Screening crystals of space group Cm for a target volume per atom

Which of these 11 crystals of space group Cm has a volume per atom of 29.13 Å³, within 0.80 Å³? I calculated the volume per atom one candidate at a time with PET-MAD-S 1.6 in UPET 0.3.1. For reference, the mean atomic mass of each candidate, known beforehand:

```
candidate,mean atomic mass (u)
AlGa3In2Sb6,99.7
TiCu4GeSe6,70.7
Ti3Ta2CN4,57.4
W2MoSi5Ge,75.2
Sn2Sb2Se5,97.3
AlGaB2N4,21.8
AlGaIn4Sb4As2,99.4
Zn2Ga2CdGeO8,41.7
In2Ag2Si,94.7
AlB3As2P2,33.9
Si3Ge4SnPbC,71.3
```

Among crystals of space group Cm, a higher mean atomic mass has mostly gone with a larger volume per atom in earlier results, so the search uses that as a guide.

The first run is for AlB3As2P2: 14.58 Å³. The result is below the target, so the next candidate should have a higher mean atomic mass. W2MoSi5Ge has 75.2 u and comes out at 13.59 Å³. Against the rule of thumb, W2MoSi5Ge moved away from the target. Mean atomic mass is a guide, not the whole story. Being too low, the result points towards a higher mean atomic mass, so AlGa3In2Sb6 is tried next. Its mean atomic mass is 99.7 u, and it yields 31.01 Å³. A straight line through the last two results puts the target at a mean atomic mass of about 97.1 u. Among the remaining candidates, Sn2Sb2Se5 comes nearest, at 97.3 u. It gives 29.10 Å³. This result fits, so this crystal is the answer and the search ends.